At what share of Ba replaced by Sr does the lattice parameter a of Ba5Ta2Nb2O15 (P-3m1) come to 5.68 Å, within 0.01 Å? Calculations with PBEsol in VASP answer this. The available settings are limited to 0, 40, 60, 80 and 100 %.

The first run, at 100 %, gives 5.64 Å. The first run already used a setting at one end of the range, and its result came out too low. That leaves only the settings on one side, so the next run uses 80 %, which gives 5.67 Å. That is within the tolerance, so the search ends here.